At which share of Al replaced by Pb does the lattice parameter a of AlSb (zinc blende) reach 6.16 Å, within 0.01 Å? Calculations with PBEsol in VASP 6.6.1 can answer this. Runs were possible at a fixed set of settings only. These were 0, 6.25, 12.5 and 25 %.

The first run is at 25 %. It gives 6.34 Å.

The search began at an extreme setting. The result came out too high. Only settings on one side can bring it down, so 12.5 % is next. The new value is 6.25 Å.

That step went the right way but not far enough. So we go on to 0 %. It gives 6.17 Å.

That is within the tolerance, and the search ends.